Search among crystals that contain silicon for a specified band gap

The aim is to identify which of 9 crystals that contain silicon has a band gap of 1.11 eV, within 0.10 eV. The band gap is calculated for one candidate at a time with HSE06 in VASP. All structures were relaxed beforehand with PBEsol, and these geometries were kept for the present calculations.

The table below lists the candidates together with their mean atomic mass, which is available beforehand.

```
candidate           mean atomic mass (u)
Ba3Al3SiGe2H3 (R3)                  55.8
SnSiO4 (P321)                       35.1
Mg6SiGeSn (Imm2)                    40.6
CaSc2Si2 (P4mm)                     37.2
Si2GeSnO8 (I-4m2)                   31.3
SiC (wurtzite)                      20.0
OsSi (P2_13)                       109.2
Si3PbC4 (P-43m)                     42.4
SiSn (I2_12_12_1)                   73.4
```

Among crystals that contain silicon, a higher mean atomic mass has mostly been found together with a smaller band gap in earlier results, and the search is guided accordingly. SiC was calculated first and yielded 3.18 eV. As the last result is too high, Ba3Al3SiGe2H3, with a higher mean atomic mass (55.8 u), was calculated next and gave 1.15 eV. The result lies within the tolerance, and the crystal is taken as the one that was looked for.